## Finding a target minimum direct gap among crystals that contain niobium

We look for a minimum direct gap of 1.566 eV, within 0.070 eV, among 11 crystals that contain niobium. Each candidate is calculated separately. The method is PBEsol, the program Quantum ESPRESSO. Before these calculations, all structures had been relaxed with PBE. The mean atomic mass is already known for every candidate. The table lists it.

```
candidate  structure  mean atomic mass (u)
NbAlO4        I4_1/a                 30.65
NaNbO2      P6_3/mmc                 36.97
NbPb2SbO6       Amm2                 72.51
NaLiNb2O6         R3                 31.17
NbCuO3          R-3c                 40.89
NbBiO4          Cmmm                 60.98
Li2TaNbO6       C2/c                 38.37
K2TaNbO6        P4mm                 44.80
LaNbSi2O8      I-4m2                 34.66
Ba2YNbO6       Fm-3m                 55.25
Li2TaNbO6        R-3                 38.37
```

Among crystals that contain niobium, a higher mean atomic mass mostly goes with a smaller minimum direct gap. Earlier results show this. It guides our choice.

The search begins with Ba2YNbO6, which gives 2.951 eV. The value is above the target. Next comes NbPb2SbO6, whose mean atomic mass is higher at 72.51 u. The result is 1.518 eV. This is the crystal we want. It took two runs to find it.